The strain along [001] under uniaxial stress is varied for BaLiAgGeSe4 (I-4). The aim is a volume per atom of 26.591 Å³, with a tolerance of 0.020 Å³. The unnamed code computes each run with r2SCAN. The available settings are 0, +1, +2 and +3 %. No others can be used.

At 0 %, the first run yields 26.336 Å³.
The value so far is too low. We know that stretching a crystal usually gives it more volume. The next setting is therefore +1 %. It gives 26.463 Å³.
A linear estimate puts the target at about +2.0 %. The closest setting we can use is +2 %. This yields 26.587 Å³.
The target of 26.591 Å³ is met within the tolerance. The search stops here.